Minimum direct gap as the selection criterion among crystals that contain zinc

Among 11 crystals that contain zinc, one with a minimum direct gap of 0.710 eV, within 0.100 eV, was sought. Candidates were calculated one after another with PBE in VASP 6.6.1. For reference, the candidates' formation energies from earlier calculations were as follows.

| candidate | structure | formation energy (eV/atom) |
|---|---|---|
| Mg3Zn2CdS6 | Pm | -1.067 |
| HfZnTl2S4 | C2/m | -0.861 |
| ZnSiO3 | R3c | -2.008 |
| MgHfZn3O6 | R3m | -2.167 |
| CaZn3Te4 | Amm2 | -0.606 |
| ZrZnO3 | R3c | -2.562 |
| Mg3Zn2Hg3S8 | C2/m | -0.662 |
| Zn3CdTe2S2 | P-4m2 | -0.551 |
| Zn3CdSe4 | R3m | -0.668 |
| CaZn2HgS4 | P3m1 | -0.836 |
| Y2ZnO4 | R3m | -2.849 |

The search drew on earlier results for crystals that contain zinc, in which a higher formation energy mostly coincided with a smaller minimum direct gap.

First, HfZnTl2S4 was calculated. Its minimum direct gap came out as 1.380 eV. The result lay above the target. The next candidate, Zn3CdTe2S2, had a higher formation energy (-0.551 eV/atom) and gave 0.778 eV. It matched 0.710 eV within the tolerance, which identified it as the crystal looked for. The search took two runs.